Finding the pressure at which Si3GeSnC3 (P3m1) reaches a target change in volume per atom

We sought the pressure at which the change in volume per atom of Si3GeSnC3 (P3m1) reaches −3.9 %, within 0.3 %, using TPSS calculations in VASP. Within this study, runs can be made at 3, 6, 9 and 12 GPa and at no other setting.

At 9 GPa, the initial calculation yields −5.7 %. Being too low, the result alone does not indicate the way to go, so we tried 12 GPa next and obtained −7.3 %. Linear estimation from the last two results places the target near 5.6 GPa, so we ran 6 GPa, which yields −4.0 %. The result agrees with the target of −3.9 % within the tolerance, so the search stopped here.